Picking, from crystals that contain gallium, a crystal with a chosen effective hole mass

Using SIESTA and LDA, the effective hole mass of 13 crystals that contain gallium is calculated candidate by candidate until one reaches 0.63 mₑ within 0.02 mₑ. Structural relaxation was not part of these runs: it had been done before with r2SCAN.

Here are the candidates together with their band gap, taken from earlier calculations.

| candidate | band gap (eV) |
|---|---|
| Ga5As4P (R3m) | 0.50 |
| Al4Ga2Sb5As (Cm) | 0.42 |
| Ga3InP4 (P-4m2) | 1.26 |
| AlGa2BN4 (Pm) | 3.11 |
| TaGaO4 (C2/m) | 4.09 |
| Al3GaInP5 (R3m) | 1.04 |
| Ga6As5P (P3m1) | 0.53 |
| AlGa4In3P8 (Pm) | 0.96 |
| AlGaIn2P4 (P-4m2) | 1.23 |
| AlGaInN3 (P6_3mc) | 1.07 |
| Al3Ga2As5 (R3m) | 0.96 |
| Ga6SbAs2P3 (Pm) | 0.31 |
| Ga5InP6 (P3m1) | 1.05 |

Here we rely on earlier results for crystals that contain gallium, in which a larger band gap mostly goes together with a larger effective hole mass. To start, we take Ga5InP6, which gives 0.25 mₑ. Too low, then. Next is AlGaIn2P4, whose band gap of 1.23 eV is larger, and it yields 0.20 mₑ. Contrary to expectation, AlGaIn2P4 takes us further from the target, a sign that band gap is not all that counts. We continue searching. As the value falls short of the target, the next candidate should have a larger band gap. This is Ga3InP4, at 1.26 eV, which gives 0.18 mₑ. For Ga3InP4, the outcome runs against the tendency, so band gap does not account for everything. The search goes on. To bring the value up, the next candidate has a larger band gap: AlGa2BN4 (3.11 eV). It returns 0.63 mₑ. That result matches the target of 0.63 mₑ, and the search stops after four runs.